To find which of 14 crystals of space group R3m has a mean nearest-neighbour distance of 2.924 Å, within 0.040 Å, we run r2SCAN+D3(BJ) calculations in VASP on one candidate at a time. Each candidate's mean atomic mass is already available:

```
candidate   mean atomic mass (u)
WTeSe                        130
Sb2TeSeS                      96
HgPbSe2                      141
InAlN2                        42
Ta3NbS8                       74
AlGa2InSb4                    96
AlGa2InAs4                    73
RbK2Au3Sb2                   125
W2Se3S                       106
Sc3SbTe6                     102
ZnSiO3                        28
SnSeS                         77
BiAsTe2Se                    124
GaInAs2                       84
```

Among crystals of space group R3m, a higher mean atomic mass mostly goes with a larger mean nearest-neighbour distance, according to earlier results. This helps us choose.

1. The calculation for AlGa2InAs4, the first candidate, gives 2.461 Å.
2. This lies below the target. A crystal with a higher mean atomic mass comes next, namely BiAsTe2Se (124 u), and the result is 2.917 Å.

This crystal meets the target within the tolerance, and the search ends after two runs.